Which of 15 point defects in crystals that contain tellurium has a defect formation energy of 1.834 eV, within 0.100 eV? Candidates are calculated one after another with PBEsol in VASP. From previous calculations, the maximum shift of a host atom is available for each candidate. These values are given below.

| candidate | crystal structure | defect | max. shift of a host atom (Å) |
|---|---|---|---|
| MgHgTeSe | P3m1 | Se vacancy, cell of 35 atoms | 1.8 |
| Zn3Cd3Te5Se | P3m1 | Te-on-Zn antisite (next to 1 Se and 3 Te), cell of 36 atoms | 0.5 |
| Mg4TeSe2S | Cm | S vacancy, cell of 31 atoms | 0.3 |
| HgCdTe2 | R3m | Hg vacancy (site 2 of 2), cell of 31 atoms | 0.3 |
| MgZn3Te4 | I-42m | Zn interstitial, cell of 33 atoms | 0.1 |
| ReMoTe2S2 | Imm2 | Te interstitial, cell of 25 atoms | 1.2 |
| LaTeCl | Pnma | Cl vacancy, cell of 23 atoms | 0.2 |
| MoTeSe | – | Te vacancy, sheet, cell of 35 atoms | 0.2 |
| Mg3TeC | Pm-3m | C vacancy, cell of 34 atoms | 0.1 |
| CaMgTe2 | P3m1 | Ca vacancy, +1.2% biaxial strain in the (0001) plane, cell of 35 atoms | 1.0 |
| Sn3TeSe2 | P-3m1 | Sn vacancy (next to 3 Se and 3 Te), cell of 23 atoms | 0.2 |
| Hf2Sn2TeS7 | Cm | Te interstitial, cell of 25 atoms | 0.2 |
| BiSb3Te2Se4 | – | Sb vacancy (site 1 of 3), sheet, cell of 19 atoms | 0.3 |
| AgInTe2 | R-3m | Te-on-Ag antisite, cell of 28 atoms | 0.1 |
| CaTeO4 | I4_1/a | O vacancy, cell of 23 atoms | 0.3 |

The choice is guided by a trend seen in earlier results for point defects in crystals that contain tellurium: the maximum shift of a host atom and the defect formation energy mostly rise together.

The first candidate is the Ca vacancy in CaMgTe2, with a defect formation energy of 4.767 eV. Since the value is too high, the Zn interstitial in MgZn3Te4 is calculated next for its smaller maximum shift of a host atom of 0.1 Å. The result is 1.835 eV. This crystal is therefore the one that was sought, and the search ends.